The task is to find, among 17 crystals that contain antimony, one with a mean nearest-neighbour distance of 2.10 Å ± 0.04 Å. Candidates are calculated one after another with SevenNet-0 in SevenNet.

The mean atomic mass of each candidate is already known and is listed below.

| candidate | mean atomic mass (u) |
|---|---|
| PbSb2O6 (P-31m) | 61 |
| In4Sb2AsP (Pm) | 101 |
| Cu5Au3Sb8 (P-3m1) | 118 |
| Rb2Al2Sb2O7 (P-3m1) | 45 |
| KCo2SbAs (I4mm) | 71 |
| Ga3InSb4 (Pm-3m) | 101 |
| Ta3SbO8F4 (Fmmm) | 54 |
| Ge2Sb2Se2S3 (Cm) | 71 |
| Os2Sb2O7 (Fd-3m) | 67 |
| Li5SbO5 (C2/m) | 21 |
| LaCuSbO (P4/nmm) | 85 |
| Ga2InSb2As (P3m1) | 95 |
| Nb3SbO10 (Cm) | 40 |
| SbAs (R3m) | 98 |
| Ca3In2Sb4 (Pnnm) | 93 |
| Ga5Sb2As3 (Imm2) | 82 |
| FeSb3 (Im-3) | 105 |

In earlier results for crystals that contain antimony, those with a higher mean atomic mass mostly also had a larger mean nearest-neighbour distance. This trend is used to decide which candidate to try next.

1. The first candidate is Cu5Au3Sb8, with a mean nearest-neighbour distance of 2.70 Å.
2. The result lies above the target, which points to a lower mean atomic mass. The next candidate is KCo2SbAs, with 71 u, and it gives 2.55 Å.
3. The value is too high. We move to a lower mean atomic mass and take Nb3SbO10 (40 u), which gives 1.92 Å.
4. The straight line through the two latest results reaches the target at a mean atomic mass near 49 u, so Rb2Al2Sb2O7, at 45 u the nearest remaining choice, is calculated next. It gives 2.00 Å.
5. Because the last result falls short of the target, Ta3SbO8F4 is taken next for its higher mean atomic mass of 54 u. Its result is 1.95 Å.
6. This runs against the rule of thumb: the result for Ta3SbO8F4 lies further from the target. The mean atomic mass is therefore not the only thing that matters, and the search proceeds. Because the last result falls short of the target, Os2Sb2O7 is taken next for its higher mean atomic mass of 67 u. Its result is 2.07 Å.

With this the search is complete. This crystal meets the target of 2.10 Å within the tolerance.